This section concerns the pressure needed for the lattice parameter c of Co3NiSi4 (R3) to reach 7.8362 Å, within a tolerance of 0.0100 Å. I ran GFN1-xTB calculations in tblite 0.8.0 at successive settings. Calculations can be carried out only at the following settings: 0, 4, 8 and 12 GPa.

I started the search at 0 GPa, which gave 7.9886 Å. Given that pressure usually shortens the lattice parameters, and that the value so far was too high, the appropriate next setting was 4 GPa. At this setting I found 7.9051 Å. A straight line through the last two runs reaches the target at about 7.3 GPa. The nearest available setting is 8 GPa, which gave 7.8356 Å. With this value inside the tolerance, I stopped the search after three runs in total.